Finding the pressure that gives Al4TeSeS2 (P3m1) a chosen band gap

The aim here is to find the pressure at which Al4TeSeS2 (P3m1) has a band gap of 0.55 eV, within 0.03 eV. The band gap was calculated with r2SCAN+D3(BJ) in the unnamed plane-wave code. Runs could be performed only at 0, 1.5, 3 and 6 GPa.

The first run, at 0 GPa, gives 0.84 eV.

Because the first run was made at an extreme setting and its value came out too high, the search can move in one direction only. With 3 GPa, the result is 0.56 eV.

This value is close enough to the target of 0.55 eV, and no further runs are needed.